Which of 13 crystals that contain tantalum has a density of 7.171 g/cm³, within 0.100 g/cm³? I calculate the density one candidate at a time with PET-OMAD-S+D3(BJ) in UPET. The mean atomic mass is already known for each candidate, as listed below.

| candidate | mean atomic mass (u) |
|---|---|
| Ba2ScTaO6 (Fm-3m) | 60 |
| TaVO5 (Pmc2_1) | 45 |
| Ta3NbO10 (Pm) | 57 |
| Ba2LuTaO6 (Fm-3m) | 73 |
| Ta3VO10 (Pm) | 54 |
| TaNb3P4 (Cm) | 73 |
| Ta2ZnO6 (C2) | 58 |
| La2TaSbO8 (Cm) | 59 |
| TaSbO5 (I4mm) | 55 |
| KTaO3 (cubic perovskite) | 54 |
| TaBiO4 (I4_1/amd) | 76 |
| LaTiTaO6 (Pna2_1) | 52 |
| TaNbO5 (Pmc2_1) | 51 |

Within crystals that contain tantalum, earlier results link a higher mean atomic mass to a higher density in most cases. I let this steer the search. Starting with TaNbO5, I obtain 5.106 g/cm³. The result is below the target. Next is TaNb3P4, whose mean atomic mass is higher at 73 u. It gives 8.068 g/cm³. That is too high, so I turn to a crystal with a lower mean atomic mass: Ba2ScTaO6, at 60 u. It gives 7.330 g/cm³. A linear estimate places the target at about 57 u in mean atomic mass. Among the remaining crystals, Ta3NbO10 (57 u) is nearest. Its result is 6.912 g/cm³. A straight line through the last two results puts the target at a mean atomic mass of about 59 u. Of those left, La2TaSbO8 comes nearest (59 u), and it gives 7.110 g/cm³. The result is close enough to 7.171 g/cm³. I take this crystal as the answer.